This entry searches 10 crystals of space group I-4 for a formation energy of -2.826 eV/atom, within 0.100 eV/atom. Each candidate is calculated in turn with WC in SIESTA.

Earlier calculations provide these values of the volume per atom:

```
candidate	volume per atom (Å³)
Li2LuYF8	11.78
MgHgSn2As4	28.48
ZrTi2SnO8	10.78
Zn2SiSnBi4	32.80
ZnAu2SiS4	20.08
MgCdSi2As4	23.99
Zn2SiSnSb4	29.63
AlGaAu2S4	21.03
MgGa2Te4	31.81
Zn2SiSnAs4	23.55
```

Earlier results for crystals of space group I-4 show that a larger volume per atom mostly goes with a higher formation energy. This guides the choice of candidates. Starting with Zn2SiSnAs4 gives -0.114 eV/atom. The result is above the target. The next candidate should have a smaller volume per atom. ZrTi2SnO8, at 10.78 Å³, gives -2.850 eV/atom. That is close enough to -2.826 eV/atom. This crystal is the one looked for.